A band gap of 4.3 eV, within 0.2 eV, is looked for among 10 crystals that contain yttrium. Candidates are calculated singly with TPSS in VASP 6.6.1. Prior to these calculations, the structures were relaxed with PBEsol.

The candidates are listed with their known mean atomic mass.

| candidate | structure | mean atomic mass (u) |
|---|---|---|
| YCo3NiB | P6/mmm | 55.87 |
| Ba2YBiO6 | P4/mmm | 66.85 |
| LaY | WC type | 113.91 |
| YCoNi3B | C222 | 55.79 |
| KYCdN2 | P-4m2 | 53.69 |
| LuYV2O8 | I-4m2 | 41.15 |
| Y2GaBAs4 | Pm | 69.75 |
| Y2Si2O7 | C2/m | 31.45 |
| YPO4 | P6_222 | 30.65 |
| Y3ScGaInN6 | Cm | 48.35 |

Previous calculations on crystals that contain yttrium mostly show a smaller band gap for those with a higher mean atomic mass. The search was guided accordingly.

1. A first calculation for LaY yields 0.0 eV.
2. Too low a value is found, so the search moves to a lower mean atomic mass. For Y2GaBAs4, with 69.75 u, 0.0 eV is obtained.
3. The result is below the target. YPO4, whose mean atomic mass is lower (30.65 u), is calculated next, and 5.9 eV is obtained.
4. Following a straight line through the last two results, a mean atomic mass of about 41.25 u should fit. LuYV2O8, with 41.15 u, is the nearest remaining and gives 3.0 eV.
5. Fitting a straight line to the last two results gives a mean atomic mass of about 36.44 u. So Y2Si2O7 is next, at 31.45 u. Its result is 5.2 eV.

Search outcome: no match. According to the guiding rule and the values computed so far, the wanted crystal should have a mean atomic mass in the range 31.45 u to 41.15 u. No candidate left untested falls within this range. The closest value, 5.2 eV, was given by Y2Si2O7.